The question addressed is at which pressure the volume per atom of Ca2SiO4 (I4/mmm) comes to 10.168 Å³, within 0.040 Å³. It is answered with HSE06 calculations in VASP 6.6.1. Calculations can be carried out at 0, 4, 8 and 16 GPa and at no other settings.

A first run is made at 0 GPa and gives 10.601 Å³. Because pressure lowers the volume per atom, and the value so far is too high, the search was moved to 4 GPa. A value of 10.368 Å³ was found. From a straight line through the two most recent results, the target is expected near 7.4 GPa. At 8 GPa, the closest available setting, 10.170 Å³ is obtained. This lies within the tolerance of the target, and the search is stopped here.